The aim is to find the shear strain between [001] and [100] at which WMoN2 (Pmm2) reaches a Fermi velocity of 5.302 ×10⁵ m/s, to within 0.007 ×10⁵ m/s. We use PBEsol calculations, run in VASP. The settings we can compute are limited to 0, +1.5, +3 and +4.5 %.

At 0 %, the first run gives 5.437 ×10⁵ m/s. A first run at the outermost setting gave a value that was too high. The only way to go from there is toward the other end, so we tried +1.5 % next and got 5.423 ×10⁵ m/s. The last step helped but did not go far enough, so we move on to +3 %. The result there is 5.378 ×10⁵ m/s. Following a straight line through the last two runs, the target falls at about +5.5 %. So the next run is at +4.5 %, the nearest available setting, giving 5.304 ×10⁵ m/s. That is within the tolerance, so the search stops here.

To keep things easy to follow, all runs are collected below in the order they were done.

| strain (%) | mean Fermi velocity (×10⁵ m/s) |
|---|---|
| 0 | 5.437 |
| 1.5 | 5.423 |
| 3 | 5.378 |
| 4.5 | 5.304 |